Which of 8 films with (10-11) faces has an ionisation energy of 4.755 eV, within 0.100 eV? We calculate the ionisation energy one candidate at a time with PBE in VASP. The candidates and their band gap, as obtained in earlier calculations, are:

\begin{tabular}{lrrr}
\hline
candidate & crystal structure & film & band gap (eV) \\
\hline
Ca2MgZn3Sb4(10-11) & – & 14 Å, Mg at the surface & 0.5 \\
CaZn2Sb2(10-11) & P-3m1 & 6.9 Å & 0.6 \\
BaMg2Sb2(10-11) & P-3m1 & 11.2 Å & 0.8 \\
BaCd2Sb2(10-11) & P-3m1 & 11.2 Å & 0.5 \\
In2S3(10-11) & R-3c & 8.2 Å & 1.4 \\
Si(10-11) & R-3 & 5.8 Å, H-capped & 1.2 \\
LiNbO3(10-11) & R-3 & 8.7 Å & 3.7 \\
MgAl2C2(10-11) & P-3m1 & 7.9 Å & 1.4 \\
\hline
\end{tabular}

Earlier results for films with (10-11) faces show that a larger band gap mostly goes with a higher ionisation energy, which guides the choice of candidates. The first candidate is In2S3(10-11), with an ionisation energy of 6.718 eV. To lower the result, the search moves to a smaller band gap with Ca2MgZn3Sb4(10-11) (0.5 eV), which gives 3.487 eV. Linear estimation gives a band gap of about 0.9 eV for the target. Among the candidates left, BaMg2Sb2(10-11) lies nearest at 0.8 eV, and its result is 4.610 eV. This is too low, so a crystal with a larger band gap follows: Si(10-11), with 1.2 eV. It gives 4.744 eV. With the target of 4.755 eV met, this crystal is the one sought, found after four runs.